Using PBEsol in GPAW, I look for the biaxial strain in the (001) plane at which the strain normal to the plane of TaNbCo6 (P4/mmm) equals 1.567 %, within 0.200 %. For this exercise, runs are possible at -1.6, -0.8, +0.8 and +1.6 % only.

The first calculation is at +0.8 %. It gives -0.752 %.
With the value too low, I look at what we know: a crystal that is stretched in a plane usually gets thinner across it. This points me to -1.6 %, and that run gives 1.518 %.
This meets the target of 1.567 % within the tolerance, and the search stops.